The aim is to find the biaxial strain in the (0001) plane at which the in-plane stress of MoTeSe (R3m) equals 2.08 GPa to within 0.40 GPa. Calculations were performed with PBE+D3(BJ) in VASP 6.6.1. Calculations are available only at -2.4, -1.2, +1.2 and +2.4 %.

A first run was made at +2.4 %. It gives 4.03 GPa. The value obtained so far is too high, and more stretching needs more tensile stress. The search therefore moved to -1.2 %, where the result is -2.29 GPa. Drawing a straight line through the last two points places the target at about +1.3 %. The run at +1.2 %, the nearest available setting, gives 2.10 GPa. This meets the target within the tolerance, so the search terminates.